The thickness of a film with (110) faces that gives InSb (zinc blende) a chosen band gap

The band gap of InSb (zinc blende) should come to 0.418 eV, within 0.040 eV. The thickness of a film with (110) faces that achieves this is sought with PBE+D3(BJ) in GPAW. These calculations used structures already relaxed with PBE. Runs are possible only at 4.7, 9.4, 14.1 and 18.8 Å.

Starting at 4.7 Å yields 1.036 eV. Already at an end of the range, the first run gave a value that is too high. That leaves settings on one side only. Next is 14.1 Å, which gives 0.414 eV. That is within the tolerance of the target, so the search ends.